### Searching crystals of the CsCl type for a target density

This section describes a search over 9 crystals of the CsCl type. The target is a density of 15.90 g/cm³, with a tolerance of 0.40 g/cm³, and each density is computed with EAM in LAMMPS, one candidate at a time. The mean atomic mass is known beforehand for all candidates and is given in the following table.

```
candidate	mean atomic mass (u)
CoCu	61.2
TaMo	138.4
TaPd	143.7
NiCu	61.1
TaPt	188.0
ZrTi	69.5
AlAg	67.4
TiPt	121.5
NiPd	82.6
```

For crystals of the CsCl type, earlier calculations show that the density is mostly higher where the mean atomic mass is higher. We made use of this trend when choosing candidates. Our first candidate, ZrTi, gives a density of 5.73 g/cm³. The last result falls short, so we go to TaPt, where the mean atomic mass is higher (188.0 u). The calculation gives 17.76 g/cm³. To bring the value down, we take TaPd, which has a lower mean atomic mass (143.7 u). This gives 13.74 g/cm³. After three runs, the search ends without a match. The results so far and the rule that guided the search both point to a wanted crystal with a mean atomic mass between 143.7 u and 188.0 u, but none of the candidates not yet tried falls in that range. The closest result was that of TaPt, at 17.76 g/cm³.